This search aimed to find, among 8 crystals of space group C2/m that contain carbon, one whose transverse speed of sound came within 0.1 km/s of 6.2 km/s. Each candidate was calculated in turn with PBEsol using VASP 6.6.1. Before the search, the volume per atom of every candidate was available from earlier work, and these values were tabulated as follows.

\begin{tabular}{lr}
\hline
candidate & volume per atom (Å³) \\
\hline
CaMg2C3N6 & 11.9 \\
Mg2HgC3N6 & 11.8 \\
Mg2CdC3N6 & 11.6 \\
Rb4PdPtC4 & 25.8 \\
Y2C3N6 & 12.5 \\
Ti5VC6 & 9.7 \\
Sr2SiCN4 & 17.7 \\
CaCd2C3N6 & 13.5 \\
\hline
\end{tabular}

In selecting candidates, I relied on the trend found earlier for crystals of space group C2/m that contain carbon: those with a larger volume per atom mostly showed a lower transverse speed of sound.

1. The search began with CaCd2C3N6, which gave 2.4 km/s.
2. This was too low, so a crystal with a smaller volume per atom was tried next: Ti5VC6, with a volume per atom of 9.7 Å³. It gave 6.2 km/s.

This crystal met the target within the tolerance, which concluded the search after two runs.